The target is a minimum direct gap of 1.567 eV for PtSeS (single layer), within 0.008 eV. The corresponding biaxial strain in its plane is located by a sequence of PBEsol calculations in VASP. Runs can be performed at -0.8, 0, +0.8 and +1.6 % and at no other settings.

Starting at 0 %, the calculation returns 1.621 eV. The first result lies above the target, but the direction in which to proceed cannot be inferred from one run. At -0.8 %, the value is 1.663 eV. A straight line through the last two runs reaches the target at about +1.03 %. The nearest available setting, +0.8 %, gives 1.572 eV. Since this is within the tolerance, the search terminates here, having required three runs.